**Which biaxial strain in the (0001) plane gives TiS2 (CdI2 type) the density we want?**

Calculations with rev-vdW-DF2, run in VASP, are used here to find the biaxial strain in the (0001) plane that brings the density of TiS2 (CdI2 type) to 3.243 g/cm³ within 0.006 g/cm³. The search is confined to -1, 0, +1 and +2 %, as these are the only settings at which runs can be made.

Starting at 0 %, the calculation gives 3.335 g/cm³. It is well established that stretching a crystal usually lowers its density. Given that the current value is too high, +1 % is the natural next choice, and it yields 3.291 g/cm³.

A linear estimate puts the target at about +2.1 %. With +2 % as the closest available setting, the calculation returns 3.240 g/cm³. With that, the target of 3.243 g/cm³ is met within the tolerance after three runs.